Goal: find the pressure at which Si3Sn2Pb2C3 (R3m) has a lattice parameter c of 55.877 Å, within 0.200 Å. We use PET-OMat-S calculations in UPET. Values are available at 0, 4, 8, 12 and 16 GPa. Other settings have no entries.

First run: at 0 GPa, 60.257 Å. So far the result is too high. We know that pressure usually shortens the lattice parameters. This points to 4 GPa, which gives 58.621 Å. A linear estimate places the target at about 10.7 GPa. So the next run is at 12 GPa, which gives 56.678 Å. Drawing a straight line through the last two results puts the target near 15.3 GPa. The closest setting we can use is 16 GPa. The result is 55.986 Å. The result is within the tolerance, so no further run is needed.

The following table gives every run in order.

| pressure (GPa) | c (Å) |
|---|---|
| 0 | 60.257 |
| 4 | 58.621 |
| 12 | 56.678 |
| 16 | 55.986 |